The task in this entry is to find the strain along [111] under uniaxial stress at which the volume per atom of TiW (CsCl type) comes to 15.874 Å³, with a tolerance of 0.009 Å³. I use r2SCAN in VASP. Only the settings -2.4, -1.2, 0, +1.2 and +2.4 % are open to calculation.

Beginning with +1.2 %, I get 15.969 Å³.
The value so far is too high. Since stretching a crystal usually gives it more volume, I move to 0 %, which gives 15.916 Å³.
On a straight line through the last two runs the target lies at about -1.0 %, so I go to -1.2 %, the nearest setting on offer. It gives 15.871 Å³.
With this value inside the tolerance, the search is complete after three runs.